The question here is which of 11 crystals of space group P31m reaches an effective electron mass of 0.67 mₑ, give or take 0.02 mₑ. We calculated the effective electron mass one candidate at a time, using PBEsol in GPAW. The table below lists the band gap of each candidate, taken from earlier calculations.

<table>
<tr><th>candidate</th><th>band gap (eV)</th></tr>
<tr><td>K4Au6S5</td><td>2.000</td></tr>
<tr><td>ZnCd5Te6</td><td>0.766</td></tr>
<tr><td>Ca6Bi3Br2Cl</td><td>1.021</td></tr>
<tr><td>MgZn5O6</td><td>1.106</td></tr>
<tr><td>Hg3Pb3TeSe2S3</td><td>0.388</td></tr>
<tr><td>Cs4Au6S5</td><td>2.231</td></tr>
<tr><td>Y5AlN6</td><td>1.591</td></tr>
<tr><td>Tl4Au6S5</td><td>0.708</td></tr>
<tr><td>Zn3Be3Te2Se3S</td><td>1.938</td></tr>
<tr><td>B6P5N</td><td>0.747</td></tr>
<tr><td>Rb4Au6S5</td><td>2.148</td></tr>
</table>

Earlier results for crystals of space group P31m show that those with a larger band gap mostly have a larger effective electron mass. We used this to guide which candidate to try.

The first candidate is MgZn5O6, and its effective electron mass comes out as 0.19 mₑ. Since this is too low, the next candidate should have a larger band gap. We chose Cs4Au6S5 (2.231 eV) and got 0.67 mₑ. Since this is within the tolerance of the target, we can stop here.